Looking through films that contain selenium for a crystal with a given ionisation energy

The task is to find, among 9 films that contain selenium, a crystal with an ionisation energy of 5.8 eV, within 0.1 eV. Each candidate is calculated in turn with PBE in the unnamed plane-wave code. From earlier calculations we already know the mean nearest-neighbour distance of each candidate:

```
candidate         crystal structure                     film  mean nearest-neighbour distance (Å)
InAgSe2(110)                  I-42d                    8.8 Å                               2.5898
MgHgTeSe(11-20)                 R3m                   13.5 Å                               2.6689
Cd2HgTe2Se(010)                Imm2                    4.6 Å                               2.7104
Pb4TeSeS2(11-20)                R3m                    6.6 Å                               2.7600
Zn2SeS(11-20)                  P3m1                    4.0 Å                               2.3138
Pb4SeS3(11-20)                 R-3m                    8.6 Å                               2.7738
GaInSe3(11-20)                  R3c                   13.6 Å                               2.4576
CdHgTeSe(11-20)                P3m1                    9.1 Å                               2.6943
Zr2SeO3(010)                      –  10 Å, Se at the surface                               2.2158
```

Earlier results for films that contain selenium show that those with a larger mean nearest-neighbour distance mostly have a lower ionisation energy. We use this to guide the choice. The first candidate is InAgSe2(110), with an ionisation energy of 5.6 eV. Too low. We move to GaInSe3(11-20), whose mean nearest-neighbour distance is smaller at 2.4576 Å, and get 5.8 eV. This is close enough, so the search ends with this crystal after two runs.